### Searching among point defects in crystals that contain molybdenum for a crystal with a chosen defect formation energy

Calculations at the PBE level in Quantum ESPRESSO 7.5 are used here to find, one by one, which of 10 point defects in crystals that contain molybdenum has a defect formation energy of 2.861 eV, within 0.100 eV.

Each candidate's maximum shift of a host atom, taken from earlier calculations, appears in the following table.

| candidate | crystal structure | defect | max. shift of a host atom (Å) |
|---|---|---|---|
| CuIrMo6 | P4/mmm | Cu vacancy, cell of 31 atoms | 0.02 |
| NbMoCN | P3m1 | Mo-on-Nb antisite, cell of 36 atoms | 0.04 |
| WMoO6 | P4mm | Mo vacancy, cell of 31 atoms | 1.72 |
| TiNb2Mo2N5 | P3m1 | Ti-on-Mo antisite (site 1 of 2), cell of 40 atoms | 0.02 |
| WMo3N4 | P-6m2 | Mo-on-W antisite, cell of 32 atoms | 0.02 |
| Ta5MoN6 | P-31m | Mo-on-Ta antisite (site 2 of 3), cell of 36 atoms | 0.02 |
| WMo | P4/mmm | Mo-on-W antisite, +0.75% biaxial strain in the (001) plane, cell of 32 atoms | 0.00 |
| W2MoSi6 | C222 | Mo vacancy, cell of 35 atoms | 0.12 |
| Ta2Mo2CN3 | P3m1 | Mo-on-Ta antisite (next to 6 N), cell of 32 atoms | 0.08 |
| GaMo6Sb | Pm-3 | Mo-on-Ga antisite, cell of 32 atoms | 0.03 |

In earlier results for point defects in crystals that contain molybdenum, maximum shift of a host atom and defect formation energy mostly rise together: a larger maximum shift of a host atom goes with a higher defect formation energy. This guides the choice. The search begins with the Mo-on-Ga antisite in GaMo6Sb, which gives 1.490 eV. The value lies below the target. A candidate with a larger maximum shift of a host atom is needed. The Mo vacancy in W2MoSi6, at 0.12 Å, gives 2.569 eV. Too low. Next is the Mo vacancy in WMoO6, whose maximum shift of a host atom of 1.72 Å is larger, with a result of 15.561 eV. With three runs completed, the search comes to an end without finding the wanted crystal. Both the results and the rule behind the search point to a maximum shift of a host atom between 0.12 Å and 1.72 Å. Among the candidates not yet computed, none has a value in that interval. The best result remains the Mo vacancy in W2MoSi6's, with 2.569 eV.